The aim is to find the pressure at which the lattice parameter a of HfTiN2 (Pmmn) reaches 3.0512 Å, within 0.0009 Å. This is determined by a series of PBE calculations in VASP. Calculations are available only at the following settings: 0, 1.5, 3 and 4.5 GPa.

At 0 GPa, the initial calculation yields 3.0624 Å.

So far the value is too high. It is known that pressure usually shortens the lattice parameters. The search therefore moves to 1.5 GPa, and the result is 3.0564 Å.

A linear estimate from the last two runs places the target near 2.8 GPa. The closest setting available is 3 GPa, which yields 3.0507 Å.

The target of 3.0512 Å is thereby met within the tolerance, and the search stops here.